Among 10 crystals of space group R-3m, we looked for a volume per atom of 35.28 Å³ to within 0.60 Å³, calculating one candidate at a time with PBE in VASP.

We used the known mean atomic mass of the candidates, listed here.

| candidate | mean atomic mass (u) |
|---|---|
| Nb2SnTe3 | 115 |
| Na4AgS3 | 37 |
| K2Ru2B | 58 |
| In3B2 | 73 |
| CaPb2 | 151 |
| ScAl2P3 | 32 |
| Be2Se3 | 51 |
| Y | 89 |
| Si2GeP3 | 37 |
| Ag3Sb2 | 113 |

Earlier results for crystals of space group R-3m showed that those with a higher mean atomic mass mostly have a larger volume per atom. This guided the choice of candidates. The search began with K2Ru2B. Its volume per atom was 23.83 Å³. The value was below the target. We moved to a higher mean atomic mass and took Nb2SnTe3 (115 u), which gave 31.76 Å³. Joining the last two results by a straight line gave a mean atomic mass of about 140 u. We took CaPb2, the nearest remaining candidate at 151 u, and got 34.89 Å³. That matched the target of 35.28 Å³, and no further crystals were checked.